Out of 10 crystals of space group Fd-3m, we look for one with a maximum atomic spin moment of 4.3 μB, within 0.2 μB, and compute the maximum atomic spin moment one candidate at a time with PBE+U in VASP 6.6.1.

From earlier calculations we already have the volume per atom of each candidate, and we put them in a table.

| candidate | volume per atom (Å³) |
|---|---|
| Cr2Rh2O7 | 10.06 |
| Mn2Tl2O7 | 11.63 |
| Zn2Fe2OF6 | 11.99 |
| Y2V2O7 | 11.74 |
| Sc2Mn2O7 | 10.38 |
| Lu2Mn2O7 | 10.97 |
| Gd2Zr2O7 | 13.70 |
| Lu2V2O7 | 11.30 |
| Gd2Pt2O7 | 12.67 |
| LiCoO2 | 8.13 |

For crystals of space group Fd-3m, earlier results tell us something useful: when the volume per atom is larger, the maximum atomic spin moment is mostly larger too. So we let the volume per atom steer the search.

First up is Lu2Mn2O7. It comes out at 3.2 μB.

Too low. We move to a larger volume per atom and take Zn2Fe2OF6, whose volume per atom is 11.99 Å³. It gives 3.8 μB.

We take a linear estimate through the last two results: a volume per atom of about 12.84 Å³. The best match left is Gd2Pt2O7, at 12.67 Å³, which gives 6.8 μB.

Look at what the three runs give us. Together with the search rule, they say the crystal we want has a volume per atom between 11.99 Å³ and 12.67 Å³, with 4.3 μB as the aim. No candidate we have not tried yet lands in that range, so the search stops here. The nearest value belongs to Zn2Fe2OF6, at 3.8 μB.